## Mg3Zn3Al4N8 (C2): strain along [010] under uniaxial stress needed for a given uniaxial stress

At which strain along [010] under uniaxial stress does the uniaxial stress of Mg3Zn3Al4N8 (C2) reach 4.45 GPa, within 0.50 GPa? r2SCAN calculations in VASP answer this. Calculations are available only at -3, -1.5, +1.5 and +3 %.

At +3 %, the starting point, the result is 5.57 GPa. The current result is too high, and more stretching needs more tensile stress. The search therefore moves to -1.5 %. This gives -3.10 GPa.

Between -1.5 % and +3 % lies the target. At +1.5 %, the result is 2.90 GPa. The target of 4.45 GPa lies between the results for +1.5 % and +3 %, which are neighbouring settings, but neither result is within the tolerance. The closest is +3 %, with 5.57 GPa. A straight line between the two results reaches the target at about +2.4 %.